This example searches among 15 crystals that contain bismuth. The goal is an elastic constant C11 of 57.5 GPa, within 1.0 GPa. Each run calculates one candidate with rVV10 in the unnamed plane-wave code. We already know the formation energy of every candidate from earlier calculations. The values are as follows.

```
candidate            formation energy (eV/atom)
Bi2Te2Se (R-3m)                          −0.296
InGe2BiS5 (P3m1)                         −0.471
Bi5SbTe3Se3 (P3m1)                       −0.264
Bi2TeSe2 (R-3m)                          −0.300
GeBi3SbTe7 (P3m1)                        −0.184
Ga4BiSb3 (I4mm)                           0.033
Bi5AsTe3Se3 (P3m1)                       −0.259
Bi2Sb2S3 (R-3m)                          −0.354
GeBi2Sb2Te7 (P-3m1)                      −0.161
InBiS3 (R3m)                             −0.568
Ga2GeBi2Te7 (P-3m1)                      −0.154
SnBiBr (P3m1)                            −0.316
SiBiTe3 (R-3)                            −0.160
GeBiTe3 (P-31m)                          −0.144
Bi5PTe3Se3 (P3m1)                        −0.231
```

Among crystals that contain bismuth, a higher formation energy mostly goes with a lower elastic constant C11. This is known from earlier results, and it guides our choice. We start with Bi2Te2Se. The result is 72.2 GPa. The result lies above the target. So we turn to GeBiTe3, which has a higher formation energy of −0.144 eV/atom. Its value is 57.0 GPa. The search ends here, since this crystal is the one we looked for.